Which of 10 crystals that contain oxygen has a volume per atom of 12.1 Å³, within 0.1 Å³? We calculate the volume per atom with PBE+U in VASP, one candidate at a time.

Each candidate comes with a known mean atomic mass, listed here.

```
candidate	structure	mean atomic mass (u)
V3ZnAg4O8	C2/m	48.6
MnInCoO4	C2/c	41.8
Ba3VIr2O9	P6_3/mmc	66.1
Ba4SrMn5O15	P4/mmm	46.1
Ca3Mn2CrO8	P2_1	29.3
Fe3Ag2TeO8	P-1	45.6
Sr2CrWO6	Fmmm	50.7
Li2V4O9	C2/c	24.1
Li3CoNi4O8	C2/m	27.7
NaCrSn2O6	C2/c	40.8
```

Among crystals that contain oxygen, a higher mean atomic mass mostly goes with a larger volume per atom, as earlier results show. The search uses this relation to choose its candidates.

We begin with Fe3Ag2TeO8, which gives 13.1 Å³. This result is too high, so we turn to a crystal with a lower mean atomic mass: NaCrSn2O6, whose mean atomic mass is 40.8 u. It gives 13.1 Å³. Too high a value calls for a lower mean atomic mass. With 29.3 u, Ca3Mn2CrO8 fits, and its calculation yields 12.1 Å³. This is the crystal the search looks for, and the search ends after three runs.